**SiO2 (P3_121): setting the maximum zone-centre phonon frequency without LO shift by changing the biaxial strain in the (0001) plane**

The target is a maximum zone-centre phonon frequency without LO shift of 1139.44 cm⁻¹ for SiO2 (P3_121), with a tolerance of 0.50 cm⁻¹. The biaxial strain in the (0001) plane is varied, and each setting is calculated with PBE in VASP 6.6.1. Only the values -2, -1, 0, +1 and +2 % can be sampled in the calculations.

A first run at 0 % yields 1137.79 cm⁻¹. This is too low. One run does not show which way to go, so a second run is made at -2 %. It gives 1132.44 cm⁻¹.

A straight line through the last two runs reaches the target at about +0.6 %. The nearest available setting is +1 %, which gives 1139.41 cm⁻¹. This result lies close enough to the target of 1139.44 cm⁻¹. The search stops after three runs.